Reaching a chosen mean nearest-neighbour distance in NiPd5Ge3 (Amm2) by adjusting strain along [010] under uniaxial stress

Calculations with MACE-MPA-0 in MACE are used to determine the strain along [010] under uniaxial stress at which the mean nearest-neighbour distance of NiPd5Ge3 (Amm2) comes to 2.494 Å, within a tolerance of 0.001 Å. The calculations, however, can only be carried out at 0, +1.2, +2.4 and +3.6 %, and at no other settings.

Starting at +1.2 %, we obtain 2.486 Å.

The result up to this point is too low. It is known that stretching a crystal usually moves its atoms apart, so the setting has to be shifted accordingly, and with +2.4 % the calculation gives 2.494 Å.

The result is close enough to the target value of 2.494 Å to fall within the tolerance, and the search is complete after two runs.